The question is which of 10 crystals that contain molybdenum has a minimum direct gap of 1.54 eV, within 0.02 eV. The minimum direct gap is calculated with G0W0@PBE in VASP 6.6.1, one candidate at a time. Structural relaxation had been carried out separately, with r2SCAN+D3(BJ). For all candidates, the mean atomic mass is known in advance:

| candidate | structure | mean atomic mass (u) |
|---|---|---|
| W2Mo2Te5S3 | Pm | 107.8 |
| MoTeS | P6_3mc | 85.2 |
| Mo2TeSe2S | Pm | 84.9 |
| MoTeSe | P6_3mc | 100.8 |
| W3MoTe2Se6 | Pmm2 | 114.7 |
| WMoSe3S | Pm | 91.5 |
| MoTeSe | P-3m1 | 100.8 |
| WMoSeS3 | Cm | 75.8 |
| WMo3Se2S6 | Pm | 68.5 |
| Mo2SeS3 | P2_1/m | 61.2 |

Earlier results for crystals that contain molybdenum show that those with a higher mean atomic mass mostly have a smaller minimum direct gap. The choice of candidate follows this rule.

The calculation for Mo2SeS3, taken first, yields 1.80 eV. Since the result is too high, WMoSeS3 is taken next, with its higher mean atomic mass of 75.8 u. It gives 2.13 eV. For WMoSeS3, the result departs from the target despite the rule of thumb. The mean atomic mass is evidently not the only factor, and the search proceeds. Since the result lies above the target, the next candidate should have a higher mean atomic mass. The choice is W3MoTe2Se6 (114.7 u), giving 1.29 eV. This result is too low, so a crystal with a lower mean atomic mass is taken next: MoTeSe (P6_3mc), with a mean atomic mass of 100.8 u. It gives 1.55 eV. This crystal matches the target, and the search ends here.